The target is a band gap of 2.461 eV for GeS2 (P4_2/nmc), with a tolerance of 0.010 eV. The biaxial strain in the (001) plane is varied, and each setting is calculated with HSE06@PBE in GPAW 26.7.0. These calculations start from structures relaxed with a different method, PBE+D3(BJ). Only the values -4.5, -3, -1.5 and 0 % can be sampled in the calculations.

We start at 0 %. The result is 2.168 eV.

Run one used the outermost setting, and the value came out too low. The remaining settings are all on one side. The search moved to −1.5 %. This run gave 2.290 eV.

The last two runs, joined by a straight line, point to about −3.6 %. At −3 %, the nearest available setting, the result is 2.394 eV.

A straight line through the last two runs reaches the target at about −4.0 %. The nearest available setting is −4.5 %, which gives 2.455 eV.

The value is within the tolerance. No further runs are needed. The search took four runs.